The aim is the pressure at which Nb5CN4 (R-3m) has a mean nearest-neighbour distance of 2.178 Å (tolerance 0.001 Å). Runs were done with PBEsol in VASP. The setting can only take the values 0, 3, 6 and 9 GPa.

First run, at 9 GPa: 2.167 Å. Current result: too low. Pressure usually brings the atoms closer together, so the correction points one way, and 3 GPa is the next run. It gives 2.178 Å. That is within the tolerance of the target, so the search stops here after two runs.